**Reaching a wanted volume per atom in TaIr3 (Cu3Au type) by adjusting the biaxial strain in the (001) plane**

For TaIr3 (Cu3Au type), we look for the biaxial strain in the (001) plane that brings the volume per atom to 15.244 Å³, allowing a deviation of 0.007 Å³, and we do so by running CHGNet 0.3.0 calculations in the chgnet package. Here the choice is limited: a run can be performed at 0, +0.75, +1.5 and +2.25 %, and at no other setting.

The first run, at 0 %, gives 15.147 Å³.

To correct a value that is too low, we use the fact that stretching a crystal usually gives it more volume. It points to +1.5 % as the next setting, for which we find 15.240 Å³. That falls within the tolerance, so no further runs are needed, and the search is complete after two runs.